Sought here is a crystal among 14 crystals that contain tin with a mean nearest-neighbour distance of 2.682 Å, within 0.030 Å. Values come from PBE in the unnamed code, one candidate at a time.

Known values of mean atomic mass for the candidates are as follows.

```
candidate     structure  mean atomic mass (u)
TaVSnC             Pmm2                 90.65
Zn2SnO4          spinel                 44.78
Ge4Sn2TeSeS4       Amm2                 71.90
HfFe5Ge2Sn2          Cm                 84.04
SiSn                R3m                 73.40
GeSnO4          P-42_1m                 42.56
Fe3GeSn             R3m                 71.78
SrSnO3             Cmcm                 50.87
Si2Ge3Sn6Pb          C2                 99.46
WSnO5              Pmm2                 54.65
Si2Ge4SnPb           Pm                 84.07
Ba3SrSn4O12       P-42m                 58.32
ZrHf2SnO8            Cm                 57.91
Si3Ge3Sn2            Cm                 67.45
```

Earlier results for crystals that contain tin show that those with a higher mean atomic mass mostly have a larger mean nearest-neighbour distance. This guides the choice. For WSnO5, the first candidate, the mean nearest-neighbour distance is 1.877 Å. With the value too low, TaVSnC is tried next for its higher mean atomic mass of 90.65 u. Result: 2.186 Å. That is too low, so a crystal with a higher mean atomic mass is next: Si2Ge3Sn6Pb, whose mean atomic mass is 99.46 u. It gives 2.674 Å. That matches the target of 2.682 Å, so this is the crystal the search was looking for. Total: three runs.